# Candidates from crystals that contain niobium with a target density of states near the Fermi level

To find which of 13 crystals that contain niobium reaches a density of states near the Fermi level of 0.70 states/eV per atom within 0.02 states/eV per atom, the density of states near the Fermi level is calculated for one candidate after another with HSE06 in VASP 6.6.1. Before these calculations, all structures were relaxed with r2SCAN.

The table below lists the mean atomic mass already known for each candidate.

```
candidate         structure  mean atomic mass (u)
Nb3Si                 Pm-3n                    77
NbAlCo2             Heusler                    59
NbSi                   Cmcm                    60
Ba2TiNbO6             Fm-3m                    51
Zr2NbSiC4              P3m1                    44
NbB2                 P6/mmm                    38
NbN                 WC type                    53
NbCo2Pt             Heusler                   101
BaNbO3     cubic perovskite                    56
NbAl3                I4/mmm                    43
NbS                  I4_1md                    62
Nb2PtW                 Amm2                   141
NbMo                   Cmmm                    94
```

The choice follows a trend seen in earlier results for crystals that contain niobium: where the mean atomic mass is higher, the density of states near the Fermi level is mostly higher. Run 1 is NbN. Its density of states near the Fermi level is 0.03 states/eV per atom. To bring the value up, Nb2PtW is taken next, with a higher mean atomic mass of 141 u. It gives 0.69 states/eV per atom. This is the crystal that was looked for, after two runs.